At which pressure does the volume per atom of ZrPbS (P4/nmm) come to 21.035 Å³, within 0.020 Å³? We answered this with PBEsol calculations in Quantum ESPRESSO. Only 0, 0.5, 1 and 1.5 GPa are available as settings for the runs.

The first run, at 0.5 GPa, gives 21.259 Å³.

The current result is too high. Because pressure lowers the volume per atom, the search moved to 1 GPa, which gave 21.150 Å³.

From a straight line through the last two results, the target lies at about 1.53 GPa. At 1.5 GPa, the closest setting, the value is 21.048 Å³.

This is within the tolerance, and the search ends.